## Finding the share of C replaced by N at which Si5GeC4 (Cm) reaches the wanted lattice parameter c

Goal: the share of C replaced by N at which the lattice parameter c of Si5GeC4 (Cm) reaches 7.9909 Å, within 0.0020 Å. Calculations with PET-OMAD-S in UPET 0.3.1 answer this. The available settings are limited to 0, 8.33, 12.5 and 25 %.

The first result, at 12.5 %, is 7.9825 Å. Too low. One point gives no direction, so the second run is at 0 %, giving 8.0099 Å. By a straight line through the last two points, the target lies near 8.7 %. At 8.33 %, the closest available, the result is 7.9916 Å. This is close enough to the target, and the search ends after three runs.